We look for the pressure that gives NbP (I4_1md) a maximum zone-centre phonon frequency without LO shift of 394.8 cm⁻¹, to within 0.9 cm⁻¹, using optB88-vdW in SIESTA. The setup allows runs at 0, 2.5, 5 and 7.5 GPa and at no other settings.

At 0 GPa the calculation returns 383.8 cm⁻¹. At the extreme setting tried first, the value is too low, so only one direction is open. The next run takes 2.5 GPa and returns 389.6 cm⁻¹. From the last two runs a straight line gives roughly 4.7 GPa. We take 5 GPa as the nearest setting. Result: 394.8 cm⁻¹. This meets the target of 394.8 cm⁻¹, so no further runs are needed.